# Finding the strain along [0001] under uniaxial stress that gives Pb8TeSeS6 (R-3m) the wanted volume per atom

In this exercise, the strain along [0001] under uniaxial stress is varied until the volume per atom of Pb8TeSeS6 (R-3m) lies within 0.006 Å³ of 27.348 Å³. The volume per atom is calculated with WC in SIESTA 5.4.2. For this exercise, the available settings are limited to -1.5, -1, -0.5 and 0 %.

We start at -1.5 % and obtain 27.268 Å³. So far the result is too low, and it is known that stretching a crystal usually gives it more volume. The search therefore continues with -1 % and obtains 27.310 Å³. The last two runs, joined by a straight line, point to about -0.55 %. At -0.5 %, the nearest setting available, the result is 27.351 Å³. Since this is within the tolerance, no further runs are needed. In total the search took three runs.